The aim of this series of runs is to find the biaxial strain in the (0001) plane at which the maximum atomic spin moment of FeSn (P6/mmm) reaches 1.76 μB, within 0.01 μB. Each run is an LDA calculation in FLEUR MaX-R8.1. The calculations start from crystal structures that had previously been relaxed with PBE. The settings available for runs are -1.2, 0, +1.2 and +2.4 %, and each run uses exactly one of them.

A first calculation at +1.2 % returns 1.81 μB.
This is too high, and a single run does not show which way to move, so a second run is made at 0 %, which gives 1.76 μB.
This is within the tolerance of the target, so the search ended here after two runs.